The goal is a density of states near the Fermi level of 0.489 states/eV per atom, with a tolerance of 0.030 states/eV per atom, among 14 crystals that contain antimony. We work through them one by one with AM05 calculations in Quantum ESPRESSO. One thing to keep in mind: the structures were relaxed beforehand with a different method, PBEsol. The table gives the mean atomic mass for each candidate, which we have already.

```
candidate	mean atomic mass (u)
TiOsSb (P31m)	120
Ag3Pd3Sb2 (I-4m2)	111
GaInSbN (Pmm2)	80
V3Sb2Se3 (P-62m)	79
Mn3Ni2PtSb3 (P3m1)	94
In2SbAs (R3m)	107
La2Sb (I4/mmm)	133
MgReBiSb (I4/mmm)	135
B3SbAs2N2 (P3m1)	42
In2SbP (R-3m)	96
Ba2Sb (I4/mmm)	132
TiSb (NiAs type)	85
AlInSbN (P3m1)	69
AlInSbN (R3m)	69
```

Among crystals that contain antimony, a higher mean atomic mass has mostly gone with a higher density of states near the Fermi level in earlier results, so we can use the mean atomic mass as a guide. First we calculate B3SbAs2N2. The result is 0.157 states/eV per atom. The result is below the target, so we pick a crystal with a higher mean atomic mass, namely AlInSbN (R3m) at 69 u, and get 0.232 states/eV per atom. Too low. We go to a higher mean atomic mass and take Mn3Ni2PtSb3, whose mean atomic mass is 94 u. That gives 0.252 states/eV per atom. The value is below the target, so we move to Ag3Pd3Sb2, with its higher mean atomic mass of 111 u. It gives 0.491 states/eV per atom. Since the result is within the tolerance of the target value, this is the crystal we wanted.